WMo2S6 (single layer): setting the band gap by biaxial strain in its plane

Goal: find the biaxial strain in its plane at which the band gap of WMo2S6 (single layer) reaches 1.4 eV, within 0.1 eV. Calculations with PBE in Quantum ESPRESSO 7.5 are used to answer this. Only 0, +1.2, +2.4 and +3.6 % are available as settings for the runs.

First run at 0 %: 1.6 eV. With the starting run at the edge of the range and its value too high, all remaining candidates lie on one side. Result for +1.2 %: 1.4 eV. Close enough to 1.4 eV. Done after two runs.